Crystals that contain niobium screened for density

Target: a density of 8.294 g/cm³, within 0.300 g/cm³. Candidates: 12 crystals that contain niobium. Method: LDA in VASP, one candidate per run.

For all candidates the mean atomic mass is available in advance:

| candidate | structure | mean atomic mass (u) |
|---|---|---|
| TiNbPtRu | P4mm | 109.2 |
| NbRuW2O8 | Cmmm | 57.5 |
| Nb8CN5 | C222 | 58.9 |
| TaNbAl6 | C2/m | 54.5 |
| SrNbSbS6 | P312 | 55.0 |
| TaNbSb2 | Imm2 | 129.3 |
| NbB | rock salt | 51.9 |
| HfTa2NbSi4 | Pmm2 | 93.2 |
| NbWO4 | Cmmm | 56.8 |
| NbSi2 | Cmcm | 49.7 |
| HfNb2WN4 | P2/m | 75.5 |
| TaNbP2 | Pc | 84.0 |

For crystals that contain niobium, earlier results indicate that a higher mean atomic mass mostly goes with a higher density. The next candidate is chosen on this basis.

1. The first candidate is NbRuW2O8. Its density comes out as 8.749 g/cm³.
2. Above target. Next is NbB, with a lower mean atomic mass (51.9 u). Result: 7.298 g/cm³.
3. From a straight line through the two most recent results, the target lies at a mean atomic mass of about 55.7 u. The next run is therefore SrNbSbS6 (mean atomic mass 55.0 u), giving 3.781 g/cm³.
4. With SrNbSbS6 the deviation increased, against the expected trend. The mean atomic mass alone does not account for the result, so further runs follow. Since the value is below the target, NbWO4 is chosen next for its higher mean atomic mass of 56.8 u. It yields 8.462 g/cm³.

This is the required crystal. The search is complete after four runs.